For Mg2ZnO3 (P-3m1), we searched for the strain along [0001] under uniaxial stress at which the band gap equals 4.786 eV to within 0.010 eV, using G0W0@PBE as implemented in ABINIT. Before these calculations, the structures were relaxed with a different method, PBE. Runs could be performed only at -3.6, -2.4, -1.2 and 0 %.

The first run, at -2.4 %, gives 4.881 eV. This is too high, and a single run does not show in which direction to move, so a second run was made at 0 %. It gives 4.694 eV. The linear estimate based on the last two runs is about -1.2 %. At -1.2 %, the nearest setting available, the result is 4.792 eV. This value is close enough to the target of 4.786 eV, and no further runs are needed.